Target: a mean nearest-neighbour distance of 1.5313 Å for KPH2SeO3 (Cm), to within 0.0006 Å, by varying the shear strain between [100] and [010]. Calculations were done with PET-OMAD-S in UPET 0.3.1. Only 0, +1.2, +2.4 and +3.6 % can be used as settings for the runs.

The first run, at 0 %, gives 1.5358 Å.

Starting from an extreme setting gave a value above the target. That leaves only the settings on one side, and +2.4 % comes next, at 1.5295 Å.

The last two points, joined by a straight line, meet the target at about +1.7 %. We used +1.2 %, the nearest setting, which gives 1.5325 Å.

1.5313 Å falls between the results for +1.2 % and +2.4 %, two adjacent settings, but neither result is within the tolerance, so no setting qualifies. The best is +1.2 %, with 1.5325 Å. A straight line between them meets the target at roughly +1.7 %.

The runs described above are listed below in the order in which they were carried out.

```
strain (%)  mean nearest-neighbour distance (Å)
0                                        1.5358
2.4                                      1.5295
1.2                                      1.5325
```